The aim is to find which of 15 crystals that contain sodium has an elastic constant C13 of 17.4 GPa, within 3.0 GPa. The elastic constant C13 is calculated with PBE in the unnamed plane-wave code, one candidate at a time.

For each candidate, the formation energy has been computed before. The following table lists these values.

| candidate | formation energy (eV/atom) |
|---|---|
| NaLaSO (P4/nmm) | -2.302 |
| K3Na2Br5 (I4/mmm) | -1.729 |
| Na2TaAsO6 (R-3) | -1.979 |
| NaLiTa2O6 (R32) | -2.650 |
| NaTaO3 (R-3) | -2.636 |
| Na4LiH5 (I4/mmm) | -0.209 |
| NaZrS2 (R3m) | -1.505 |
| NaLiTaNbO6 (R3) | -2.590 |
| NaSc2AgTe4 (P4/mmm) | -0.824 |
| NaCuCl2 (P3m1) | -1.058 |
| NaLaTi2O6 (P4/mmm) | -3.031 |
| Na2TiMoO6 (P4/mmm) | -2.246 |
| Na2Zn (I4/mcm) | 0.028 |
| Na3LiI4 (R-3m) | -1.350 |
| Na4MgTe2Cl2 (I4/mmm) | -1.189 |

Earlier results for crystals that contain sodium show that those with a higher formation energy mostly have a lower elastic constant C13. This trend guides the choice of the next candidate. We begin with NaZrS2, for which the calculation gives 30.3 GPa. The result lies above the target, so the next choice is Na4MgTe2Cl2, with a higher formation energy of -1.189 eV/atom. This gives 16.0 GPa. That value is close enough to the target of 17.4 GPa, so this crystal is the one sought.